Young's modulus of BAs (zinc blende) as a function of pressure

Goal: find the pressure at which the Young's modulus of BAs (zinc blende) equals 338.12 GPa to within 2.00 GPa. Method: PBEsol calculations in Quantum ESPRESSO 7.5. For this question, the set of allowed settings is fixed: 0, 3, 6, 9 and 12 GPa.

At 0 GPa, the first run gives 294.69 GPa. The result of the first run, made at the edge of the range of settings, was below the target. This leaves settings on one side only. Of these, 3 GPa is run next, with the result 307.25 GPa. A linear estimate from the last two runs puts the target near 10.4 GPa. We use the closest available setting, 9 GPa. It gives 329.38 GPa. The linear estimate from the last two runs is about 11.4 GPa. At 12 GPa, the nearest available setting, the result is 339.18 GPa. This is within the tolerance, so the search ends.